For Ba4NbInO8 (C2/m), the biaxial strain in the (100) plane is sought at which the volume per atom comes to 17.92 Å³, with a tolerance of 0.03 Å³. Each run uses MACE-MPA-0 as implemented in MACE 0.3.16. The available runs are restricted to the settings 0, +1, +2 and +3 %.

The initial run is made at +1 % and gives 17.49 Å³.
As the current value is too low and stretching a crystal usually gives it more volume, the search moves to +3 %. The result there is 17.92 Å³.
The result agrees with the target of 17.92 Å³ within the tolerance, so no further run is needed.